Selecting from crystals that contain phosphorus by longitudinal speed of sound

The task was to identify, among 9 crystals that contain phosphorus, a crystal with a longitudinal speed of sound of 4.763 km/s ± 0.100 km/s. I calculated candidates one by one using WC in SIESTA 5.4.2. For each candidate, the mean nearest-neighbour distance from earlier calculations is as follows.

```
candidate           mean nearest-neighbour distance (Å)
Ga4As3P (P-43m)                                  2.4241
Al2AsP (R3m)                                     2.4055
Al3InP4 (P-43m)                                  2.4070
AlInP2 (P-4m2)                                   2.4332
Ga3CuP2Te2 (P-4m2)                               2.4564
InP (wurtzite)                                   2.5603
AlP (zinc blende)                                2.3798
CaCdPF (P4/nmm)                                  2.5155
LiBeP (P4/nmm)                                   2.3424
```

Among crystals that contain phosphorus, earlier results indicate that a larger mean nearest-neighbour distance usually comes with a lower longitudinal speed of sound. This tells me which candidate to try.

My first calculation was for AlP. It gave 7.902 km/s. To bring the value down, I picked CaCdPF, with a larger mean nearest-neighbour distance (2.5155 Å), and got 4.741 km/s. With this result inside the tolerance, I have found the crystal, after two runs.